Among 17 crystals that contain carbon, the workflow searches for one with a minimum direct gap of 4.78 eV within 0.20 eV. The minimum direct gap is obtained from r2SCAN calculations in VASP 6.6.1, one candidate at a time.

The mean atomic mass of each candidate is already known and is listed below.

```
candidate          mean atomic mass (u)
TiSiC2 (Pmc2_1)                      25
YCN (C2/m)                           38
K2CO3 (C2/c)                         23
Al4C3 (R-3m)                         21
Rb2PdC2 (P-3m1)                      60
B2TeC (I-42d)                        40
Si5Ge2PbC4 (R3)                      45
Lu2H2C (I-4m2)                       73
Ti2Si3C5 (P3m1)                      24
Si7GeC8 (Pm)                         23
Ge2SnC3 (P3m1)                       50
B4C (R-3m)                           11
SiC2N4 (Pn-3m)                       15
ZrC (zinc blende)                    52
TiSi7C8 (P3m1)                       21
CdCS3 (R-3c)                         44
SiC (wurtzite)                       20
```

For crystals that contain carbon, earlier results indicate that the minimum direct gap is mostly smaller where the mean atomic mass is higher. The search uses this to decide which candidate to try.

1. The first crystal to be calculated is SiC, and the result is 4.49 eV.
2. The result is below the target. The search therefore moves to a crystal with a lower mean atomic mass, SiC2N4 (15 u), which gives 4.82 eV.

This crystal is the one that was looked for, so the search ends here.